# The pressure that brings LuTi2BiO6 (P4/mmm) to the wanted mean nearest-neighbour distance

For LuTi2BiO6 (P4/mmm), I look for the pressure at which the mean nearest-neighbour distance comes to 2.0785 Å, within 0.0009 Å, using r2SCAN in the unnamed plane-wave code. Keep in mind that the setup allows 0, 2, 4 and 6 GPa and nothing else.

The first run, at 0 GPa, gives 2.0842 Å.

At this point the result is too high, and pressure usually brings the atoms closer together. That points to 4 GPa, and the run there gives 2.0724 Å.

A straight line through the last two runs reaches the target at about 1.9 GPa. The nearest setting available is 2 GPa, and it gives 2.0781 Å.

It falls within the tolerance, which ends the search after three runs.